At which biaxial strain in the (001) plane does the density of Fe3CoNiPt (P4mm) come to 11.100 g/cm³, within 0.010 g/cm³? This is determined with SevenNet-l3i5 in SevenNet 0.13.0. Calculations are available only at -1, -0.5, 0, +0.5 and +1 %.

We start at 0 %, which gives 11.210 g/cm³. The result is too high. It is known that stretching a crystal usually lowers its density, which points to +0.5 %. The run at +0.5 % gives 11.156 g/cm³.

From a straight line through the last two results, the target lies at about +1.02 %. We run at +1 %, the nearest setting available, and obtain 11.102 g/cm³. This is within tolerance of the target, and the search ends.